Screening crystals of two elements for a wanted mean nearest-neighbour distance

The question is which of 11 crystals of two elements has a mean nearest-neighbour distance of 0.9701 Å, within 0.0300 Å. The mean nearest-neighbour distance is calculated for one candidate at a time with CHGNet 0.3.0+D3(BJ) in the chgnet package.

For each candidate, the known mean atomic mass is given in the following table.

| candidate | mean atomic mass (u) |
|---|---|
| AsF5 (I4/m) | 28.3 |
| LiI (rock salt) | 66.9 |
| H2O (I4_1/amd) | 6.0 |
| AlN (zinc blende) | 20.5 |
| SnS2 (P6_3mc) | 60.9 |
| MgCl2 (CdI2 type) | 31.7 |
| BeCl2 (CdI2 type) | 26.6 |
| ZnS (wurtzite) | 48.7 |
| CdS2 (Pa-3) | 58.8 |
| TiS3 (P2_1/m) | 36.0 |
| MoSe2 (P6_3/mmc) | 84.6 |

Earlier results show that, for crystals of two elements, those with a higher mean atomic mass mostly have a larger mean nearest-neighbour distance. The choice of candidates follows this.

The first candidate, CdS2, gives 2.3166 Å. Too high, so the next choice is H2O, whose mean atomic mass is lower at 6.0 u. The result is 0.9905 Å. So this is the one, and the search ends after two runs.